**Finding a crystal with a given electron affinity among films that contain gallium**

We want a crystal among 11 films that contain gallium whose electron affinity is 4.454 eV to within 0.060 eV. Each candidate is calculated separately with r2SCAN in the unnamed code. The table lists the band gap of each candidate, taken from earlier calculations.

```
candidate            crystal structure                     film  band gap (eV)
Li5Ga5Te8Se2(11-20)                  –  11 Å, Se at the surface           1.10
Al2GaP3(11-20)                    P3m1                    9.7 Å           1.34
AlGa2SbAs2(11-20)                 P3m1                   10.3 Å           0.91
InGaZnO4(11-20)                    R3m                    4.9 Å           1.56
AlGa3As2P2(010)                     Cm                    7.9 Å           1.45
ScZnGaO4(11-20)                    R3m                    6.5 Å           3.26
AlGa2As3(100)                     Imm2                    4.0 Å           2.04
GaInO3(0001)                       R-3                   14.3 Å           2.35
GaIn2As3(11-20)                   P3m1                    6.4 Å           0.70
Al2Ga2GeO8(001)                   C2/m                   15.2 Å           2.15
Ga2PN(11-20)                      P3m1                    3.5 Å           2.63
```

The choice follows a trend from earlier results for films that contain gallium: where the band gap is larger, the electron affinity is mostly smaller. AlGa3As2P2(010) is calculated first and gives 4.062 eV. The result lies below the target. A crystal with a smaller band gap comes next, AlGa2SbAs2(11-20) (0.91 eV), and gives 4.174 eV. Since the value falls short of the target, we pick GaIn2As3(11-20), with a smaller band gap of 0.70 eV. Its result is 4.482 eV. The result meets the target, so this crystal ends the search.